Calculations with PET-OMAD-S+D3(BJ) in UPET serve to establish the strain along [001] under uniaxial stress at which KF (rock salt) attains a uniaxial stress of −0.70 GPa, within 0.20 GPa. The available runs are restricted to the settings -2, -1, +1 and +2 %.

The search starts at +1 %, where the result is 0.72 GPa. As the current value is too high and more stretching needs more tensile stress, the search moves to −2 %. The result there is −1.78 GPa. A straight line through the last two runs reaches the target at about −0.7 %. The nearest available setting is −1 %, which gives −0.83 GPa. This meets the target within the tolerance, and the search is concluded.

All calculations are collected in the following table, in order of execution.

| strain (%) | uniaxial stress (GPa) |
|---|---|
| 1 | 0.72 |
| −2 | −1.78 |
| −1 | −0.83 |